The question is which of 8 films that contain copper has an ionisation energy of 5.81 eV, within 0.06 eV. We calculate the ionisation energy for one candidate at a time, with PBE in VASP 6.6.1. All structures come from a preceding relaxation carried out with PBEsol. Earlier calculations already give the band gap for every candidate. These values are collected in the following table.

| candidate | crystal structure | film | band gap (eV) |
|---|---|---|---|
| CuAgSnSe3(010) | Cm | 4.1 Å | 0.6 |
| InCu3O2(0001) | R-3m | 13.0 Å | 0.3 |
| CuBS2(110) | I-42d | 3.5 Å | 2.1 |
| InCuSeS(11-20) | P3m1 | 8.0 Å | 0.6 |
| ScCuSe2(110) | I-42d | 8.0 Å | 0.9 |
| BaCu2S2(100) | I4/mmm | 3.9 Å | 0.3 |
| GaCuSeS(010) | Cc | 3.8 Å | 2.0 |
| CuCl(110) | zinc blende | 5.6 Å | 1.5 |

Previous results for films that contain copper suggest a rule we can use here: a larger band gap mostly comes with a higher ionisation energy. We pick candidates accordingly.

Run 1: CuCl(110), which gives 5.30 eV. That is too low, so a crystal with a larger band gap is next: GaCuSeS(010), with a band gap of 2.0 eV. It gives 5.65 eV. Too low. The next candidate should have a larger band gap, so we take CuBS2(110), whose band gap is 2.1 eV. Result: 5.83 eV. The search is complete: this is the crystal we were after, found after three runs.